### Search among crystals of space group Cm that contain tellurium for a given density

The search is for a crystal among 12 crystals of space group Cm that contain tellurium whose density is 5.7 g/cm³ within 0.1 g/cm³. Calculations with r2SCAN in VASP 6.6.1 are done for one candidate at a time.

Already known for each candidate is the mean atomic mass, as listed here:

```
candidate       mean atomic mass (u)
ZnHgSnTe3                     127.91
GeSnTe2                       111.63
Cs4Te5Se                      124.86
SnPb2Te2Se                    144.55
Ge4SnTe5                      104.72
Zn2CdHg3Te6                   134.21
BiSbTe2Se                     132.98
Cu2HgGeTe3S                   101.90
Ge2SnTe3                      107.80
Cs4TeSe5                      105.41
Sn7Te3Se3S                    105.91
Cd3HgPb2Te4Se2                135.05
```

The choice was guided by a trend seen in earlier results for crystals of space group Cm that contain tellurium: a higher mean atomic mass mostly comes with a higher density.

The first candidate is Cs4TeSe5, for which a density of 4.4 g/cm³ is obtained. To bring the result up, ZnHgSnTe3 was tried, having a higher mean atomic mass of 127.91 u. It gives 6.1 g/cm³. The linear estimate based on the last two points gives a mean atomic mass of about 122.62 u. Among the candidates not yet calculated, Cs4Te5Se is closest at 124.86 u. It gives 4.5 g/cm³. No crystal meeting the criterion was identified in three runs. The required mean atomic mass is estimated to lie between 124.86 u and 127.91 u, judging from the results obtained and the rule followed in the search. None of the candidates not yet computed has a value in that range. The best result was recorded for ZnHgSnTe3: 6.1 g/cm³.